For Mo2TeS3 (P3m1), we search for the strain along [0001] under uniaxial stress that gives a volume per atom of 18.422 Å³ within 0.020 Å³. The calculations use LDA in Quantum ESPRESSO. Only the settings -1.5, -0.75, 0, +0.75 and +1.5 % are open to calculation.

We start at 0 % and obtain 18.539 Å³. The current result is too high. It is known that stretching a crystal usually gives it more volume. The search accordingly steps to −1.5 %, where the value becomes 18.289 Å³. A straight line through the last two runs reaches the target at about −0.70 %. The nearest available setting is −0.75 %, and it gives 18.410 Å³. This is close enough to the target of 18.422 Å³, which ends the search after three runs.